Target volume per atom for TaZn2 (cubic Laves): search over strain along [111] under uniaxial stress

Calculations with PET-OMat-S in UPET are used to determine the strain along [111] under uniaxial stress at which the volume per atom of TaZn2 (cubic Laves) equals 15.01 Å³, within 0.01 Å³. Runs can be performed at -1, -0.5, 0, +0.5 and +1 %, and at no other setting.

The first run, at +1 %, gives 15.04 Å³. It is known that stretching a crystal usually gives it more volume. As the value was too high, the search moved to +0.5 %, and the result was 15.01 Å³. The deviation from the target is within the tolerance. The search therefore ends.